Task: find the biaxial strain in the (001) plane at which the mean nearest-neighbour distance of AlAs (zinc blende) reaches 2.4960 Å within 0.0010 Å, using PET-OMat-S calculations in UPET. The search is restricted to the settings 0, +0.75, +1.5 and +2.25 %.

Start at 0 %, which gives 2.4825 Å.
So far the value is too low, and stretching a crystal usually moves its atoms apart. This points to +1.5 %, giving 2.4956 Å.
This is within the tolerance of the target, so the search ends.